The question is which of 13 crystals of space group Pm that contain oxygen reaches a transverse speed of sound of 2.3 km/s, with a tolerance of 0.1 km/s. MACE-MPA-0+D3(BJ) calculations in MACE test one candidate at a time. Each candidate's mean nearest-neighbour distance is known from earlier calculations and appears in the following table.

| candidate | mean nearest-neighbour distance (Å) |
|---|---|
| MgGa2In2CdO8 | 2.019 |
| HfSiGeSnO8 | 1.909 |
| Mg2ZnCdO4 | 1.993 |
| Zr3HfO8 | 2.110 |
| Zn5Hg3O8 | 2.036 |
| Mg2Zn4GaIn3O12 | 2.004 |
| Mg2Zn5CdO8 | 1.990 |
| Cd2Bi2BrClO4 | 2.281 |
| Mg2Zn3Cd3O8 | 2.021 |
| Ba2SeSO6 | 1.868 |
| Mg2ZnCd5O8 | 2.064 |
| Mg2Zn4Ga3InO12 | 1.969 |
| LiScNbAlO6 | 1.894 |

For crystals of space group Pm that contain oxygen, earlier results show that the transverse speed of sound is mostly lower when the mean nearest-neighbour distance is larger, so the next candidate is chosen with that in mind.

1. Calculated first, Mg2Zn4GaIn3O12 gives a transverse speed of sound of 2.6 km/s.
2. That is too high, so a crystal with a larger mean nearest-neighbour distance comes next: Zn5Hg3O8, with 2.036 Å. It gives 1.7 km/s.
3. By a straight line through the last two results, the target lies at a mean nearest-neighbour distance of roughly 2.015 Å. Next is MgGa2In2CdO8 (2.019 Å), with a result of 2.7 km/s.
4. Too high, so the search moves to a larger mean nearest-neighbour distance. Mg2Zn3Cd3O8, at 2.021 Å, gives 2.3 km/s.

It is therefore the crystal that was sought, and no further candidates need checking.